The aim is to find which of 11 crystals of space group R3m has a minimum direct gap of 2.726 eV, to within 0.100 eV. The minimum direct gap is calculated for one candidate at a time with PBE0 in VASP. The crystal structures were relaxed beforehand with r2SCAN.

The table below gives the known mean atomic mass of every candidate.

\begin{tabular}{lr}
\hline
candidate & mean atomic mass (u) \\
\hline
Zn4CdS5 & 53.4 \\
GaInSb2 & 107.0 \\
Mg3Pb5SeS7 & 88.3 \\
GaInP2 & 61.6 \\
GaInAs2 & 83.6 \\
Si7Ge & 33.7 \\
ScGe3H3O6 & 27.8 \\
NaAsCO & 31.5 \\
Si7Sn & 39.4 \\
HfSiC2 & 57.6 \\
NaPCO & 20.5 \\
\hline
\end{tabular}

Among crystals of space group R3m, a higher mean atomic mass has mostly gone with a smaller minimum direct gap in earlier results. The search uses this to pick the next candidate.

Si7Sn is tried first and gives 1.673 eV.

The result falls short of the target, so a crystal with a lower mean atomic mass is needed. NaPCO, with 20.5 u, gives 4.834 eV.

A linear estimate from the last two results points to a mean atomic mass of roughly 33.1 u. The closest remaining candidate is Si7Ge, at 33.7 u, which gives 2.683 eV.

With this result the crystal sought has been found, and the search ends.